Goal: find the share of Ti replaced by Zr at which the mean nearest-neighbour distance of MgTi2O5 (Cmcm) reaches 2.0233 Å, within 0.0090 Å. We run SevenNet-0+D3(BJ) calculations in SevenNet 0.13.0. We can run the calculations only at 0, 25, 50, 75 and 100 %.

First run at 25 %: 1.9222 Å. That is too low, and one run does not show which way to go. A second run at 75 % gives 1.9956 Å. Drawing a straight line through the last two points puts the target near 94 %. At 100 %, the nearest option, we obtain 2.0422 Å. The search ends here without a setting that fits. Results for 75 % and 100 % lie on either side of 2.0233 Å, and neither is close enough. Of the two, 100 % is closest, giving 2.0422 Å. Interpolating linearly between them gives about 90 %.